The aim is to find, among 12 crystals of space group P1, a crystal whose effective hole mass is 0.405 mₑ within 0.010 mₑ. We use rev-vdW-DF2 in VASP 6.6.1 and calculate one candidate at a time.

For each candidate the band gap is already known from earlier calculations:

```
candidate,band gap (eV)
BiSb5Te3Se4S2,0.40
Bi3Sb3Te3Se4S2,0.48
Sn8Se5S3,0.55
Ge3SnSe4S4,1.17
SnPb2O4,1.91
In4Se3S,0.66
GeSnSe2S2,1.22
In4SeS3,0.78
Ge5Sn3Se8,0.60
GeSn3Se4S4,1.13
AlIn2Se3,0.69
GeSnS2,0.92
```

Among crystals of space group P1, a larger band gap has in earlier results mostly gone with a larger effective hole mass, and we use this to pick the next candidate. For In4Se3S, the first candidate, the effective hole mass is 0.267 mₑ. Too low, so we pick a larger band gap. For In4SeS3, with 0.78 eV, we get 0.314 mₑ. A straight line through the last two points reaches the target at a band gap near 1.01 eV. The best match left is GeSnS2, with a band gap of 0.92 eV, which gives 0.408 mₑ. This is the crystal we were after, which ends the search after three runs.